**Finding the biaxial strain in the (110) plane at which Ba2ZrTiO6 (P4mm) has the minimum direct gap we want**

Here is the question. At which biaxial strain in the (110) plane does the minimum direct gap of Ba2ZrTiO6 (P4mm) reach 2.943 eV, within 0.006 eV? We answer it with r2SCAN+rVV10 calculations in VASP 6.6.1. One point on the geometry. The structures come from an earlier relaxation with PBEsol. There are runs at -3, -2, -1 and 0 %. Those are the only settings we can use.

First try: 0 %. That gives 2.912 eV. At the extreme setting used first, the computed value is too low. The remaining settings lie on a single side, and -2 % is taken next. It gives 2.980 eV. From a straight line through the last two runs, the target sits at roughly -0.9 %. Running at -1 %, the closest option, gives 2.940 eV. This is close enough to 2.943 eV. We are done, after three runs.